This entry follows a search through 13 crystals that contain aluminium for a volume per atom of 30.772 Å³, within 0.700 Å³. Each candidate is calculated in turn with LDA, using CP2K.

The candidates and their known values of mean atomic mass are listed below.

```
candidate     structure  mean atomic mass (u)
AlGa5N6           P-6m2                    38
Al4Cu              Immm                    34
Al3SbAsP           P3m1                    51
Al3GaInBN6           Cm                    30
YAlIn2N4           Ama2                    50
InAlSb2          Pmn2_1                    96
AlGaB2N4           Pmm2                    22
AlIn5P2N4            Cm                    60
GaAlAs2          Pmc2_1                    62
Al2In2AsP3         P3m1                    56
Al4Sb3P           P-43m                    63
AlInCu2Sn2O8       C2/m                    45
Al4BiSb3           Pmm2                    85
```

Among crystals that contain aluminium, a higher mean atomic mass has mostly gone with a larger volume per atom in earlier results, and the search uses that as a guide.

Starting with AlGaB2N4, we get 9.369 Å³. The result is below the target, so the next candidate should have a higher mean atomic mass. Al4BiSb3, with 85 u, comes out at 28.950 Å³. Drawing a straight line through the last two points, the target should sit near a mean atomic mass of 91 u. InAlSb2 is nearest among those left, with 96 u, and comes out at 30.865 Å³. This is the crystal the search was after, found after three runs.